A volume per atom of 14.8 Å³, within 0.2 Å³, is looked for among 11 crystals that contain iridium. Candidates are calculated singly with r2SCAN in VASP 6.6.1.

The mean atomic mass is already known for each candidate and is listed below.

```
candidate              mean atomic mass (u)
TiNbIr2O8 (Cmmm)                      54.43
CoIr (R-3m)                          125.58
TiIrSi2 (Pmc2_1)                      74.06
NiIrSi4 (P4/mmm)                      60.54
Ga4NiIr3 (Im-3m)                     114.28
HfIrSb (half-Heusler)                164.16
Pt3IrSi2Ge2 (Pm)                     122.36
NbVIr2O8 (Cmm2)                       54.69
Cu3Ir (Fm-3m)                         95.71
IrRu5WMo (Amm2)                      122.17
PdIrSi2 (Pmc2_1)                      88.70
```

Among crystals that contain iridium, a higher mean atomic mass has mostly been found together with a larger volume per atom in earlier results. The choice of the next candidate was guided by this. First, Pt3IrSi2Ge2 is tried, giving 15.5 Å³. The value lies above the target, and a candidate with a lower mean atomic mass is taken: Ga4NiIr3 (114.28 u), which gives 13.6 Å³. Fitting a straight line to the last two results gives a mean atomic mass of about 119.38 u. So IrRu5WMo is next, at 122.17 u. Its result is 14.1 Å³. Search outcome: no match. According to the guiding rule and the values computed so far, the wanted crystal should have a mean atomic mass in the range 122.17 u to 122.36 u. No candidate left untested falls within this range. The closest value, 15.5 Å³, was given by Pt3IrSi2Ge2.